Which thickness of a film with (11-20) faces puts the mean nearest-neighbour distance of ZnSiN2 (P3m1) at 1.7592 Å, allowing 0.0007 Å either way? Runs with r2SCAN+D3(BJ) in the unnamed code provide the answer. Runs were possible at a fixed set of values, namely 4.6, 7.7, 10.7 and 13.8 Å.

The first run, at 7.7 Å, gives 1.7560 Å. The result lies below the target. A second run, at 10.7 Å, is needed to find the direction. It yields 1.7564 Å.

That was the right direction, just too short a step. So we push on to 13.8 Å. The result is 1.7588 Å. That is within the tolerance, so the search ends here.

The table that follows sums up the runs, from first to last.

| thickness (Å) | mean nearest-neighbour distance (Å) |
|---|---|
| 7.7 | 1.7560 |
| 10.7 | 1.7564 |
| 13.8 | 1.7588 |